The task is to find the strain along [0001] under uniaxial stress at which BN (P6_3/mmc) has a band gap of 5.170 eV. A deviation of 0.010 eV is allowed. Each run uses G0W0@PBE in VASP. Before these calculations, all structures were relaxed with r2SCAN+rVV10. The runs are limited to 0, +1, +2 and +3 %.

We start at 0 %. The result is 5.095 eV.

The first run used the setting at one end of the range, and its result was too low. Only settings on one side of it are left. The next run uses +2 %. It gives 5.251 eV.

A linear estimate from the last two runs points to about +1.0 %. We take the nearest setting, +1 %. The result is 5.173 eV.

The tolerance is met. The search took three runs in total.